We ask what strain along [001] under uniaxial stress brings the band gap of YSc2InN4 (I-4m2) to 0.626 eV, allowing a deviation of 0.006 eV. The answer is sought through calculations with PBE in ABINIT. The geometries on which these values rest were obtained earlier by relaxation with PBEsol. The calculations, however, can be carried out only at the settings -3, -2, -1 and 0 %, and the answer must therefore be sought among these values.

We begin at 0 %, where the calculation gives 0.757 eV. The search began at an end of the available settings, where the result proved too high. With every remaining option on the opposite side, the natural next step was -2 %, and it produced 0.689 eV.

A straight line through the last two runs reaches the target at about -3.9 %. The nearest available setting is -3 %, which gives 0.630 eV. This lies within the tolerance, and the search ends here.